Search among crystals that contain boron for a given elastic constant C13

One candidate at a time, PET-MAD-S 1.6 calculations in UPET 0.3.1 are used to find which of 16 crystals that contain boron reaches an elastic constant C13 of 41 GPa, to within 4 GPa. Earlier calculations give the volume per atom of all candidates. They are collected in the following table.

```
candidate,volume per atom (Å³)
Ga2InB2As5 (I-4m2),19.77
GaBP2 (P-4m2),15.58
TaNbB2 (P4/mmm),12.29
Nb2BP (P6_3/mmc),14.17
Ga2BSb3 (P3m1),25.08
Al5BP2N4 (P3m1),12.09
Ti3AlB2 (P6_3/mmc),13.80
AlBSbP (P3m1),19.52
MoB2 (P6_3/mmc),9.14
VGe2B (P3m1),15.15
InBSbAs (P3m1),22.97
AlB2PN2 (I-4m2),9.39
W2SiB (P-6m2),13.02
B8Sb3As2P3 (P3m1),14.56
GaB6Sb2As5 (R3m),16.16
AlB3AsP3 (P3m1),14.11
```

In earlier results for crystals that contain boron, the elastic constant C13 is mostly lower where the volume per atom is larger. This was taken as a guide for the search among crystals that contain boron.

The first candidate is B8Sb3As2P3. Its elastic constant C13 comes out as 36 GPa.

Below target, hence a candidate with a smaller volume per atom: AlB3AsP3 (volume per atom 14.11 Å³) gives 41 GPa.

AlB3AsP3 meets the target with 41 GPa, after two runs.